Selecting one of the crystals of four elements by its transverse speed of sound

The transverse speed of sound is to be calculated with PET-OMAD-S in UPET, one crystal at a time, until one of 10 crystals of four elements is found with a value of 3.68 km/s, within 0.09 km/s. The table below summarises the volume per atom for each candidate, taken from earlier calculations.

```
candidate           volume per atom (Å³)
ZnAlGaSe4 (I-4)                   23.536
Hf3TiNb2N6 (C2/m)                 10.771
Lu3InPt3Sn2 (Amm2)                20.361
ZrTi2W3N6 (P3m1)                  10.114
Zn3Hg3Se5S (P3m1)                 24.902
TiTaCN (P4/mmm)                   10.213
Y3Mg3Ag2Hg (Amm2)                 22.821
AlGa4P4N (R3m)                    18.057
Al2Ga2InAs5 (Imm2)                23.833
Ta2SbPS2 (Cm)                     18.641
```

Among crystals of four elements, a larger volume per atom has mostly gone together with a lower transverse speed of sound in earlier results. The search uses this as a guide.

We start with Y3Mg3Ag2Hg. Its transverse speed of sound comes out as 1.79 km/s. Because the last result falls short of the target, Hf3TiNb2N6 is taken next for its smaller volume per atom of 10.771 Å³. Its result is 3.66 km/s. This value satisfies the tolerance, and the search among the crystals stops with this one.